I ask at which pressure the mean nearest-neighbour distance of ZrHf2TiN4 (Cmmm) reaches 2.1917 Å, within 0.0010 Å, and answer it with PBEsol calculations in VASP. For this question I am restricted to runs at 0, 2, 4 and 8 GPa.

At 4 GPa the result is 2.1857 Å. With the value too low at this point, I use the fact that pressure usually brings the atoms closer together. Accordingly I run 0 GPa next, which gives 2.1966 Å. From the last two runs, a straight line points to about 1.8 GPa. At 2 GPa, the nearest available setting, the result is 2.1911 Å. This result lies close enough to 2.1917 Å, and the search ends after three runs.